## Picking one of the crystals of space group P3m1 to match a volume per atom

The aim is to find, among 11 crystals of space group P3m1, one with a volume per atom of 11.2 Å³ (tolerance 0.5 Å³). Each candidate is calculated in turn with LDA in SIESTA.

Known beforehand for each candidate is its mean atomic mass:

| candidate | mean atomic mass (u) |
|---|---|
| Y3Al2InN6 | 43.30 |
| WMo3Te7Se | 120.32 |
| Cd6Se5S | 91.78 |
| NbWSeS3 | 75.32 |
| WSiC2 | 58.99 |
| Ge2Pb3C | 129.81 |
| HfPtSnSe6 | 107.35 |
| GaIn2AsN2 | 67.05 |
| ZrPI | 83.03 |
| Al6Sb3As2P | 59.00 |
| Nb2SeS3 | 60.16 |

Previous results for crystals of space group P3m1 say that a higher mean atomic mass mostly means a larger volume per atom, at least within this group. The search relies on that.

WMo3Te7Se first: 23.5 Å³. Above target, so the next candidate has a lower mean atomic mass: WSiC2 at 58.99 u. It gives 11.4 Å³. That is close enough to 11.2 Å³ to be within the tolerance, so this crystal is the one sought.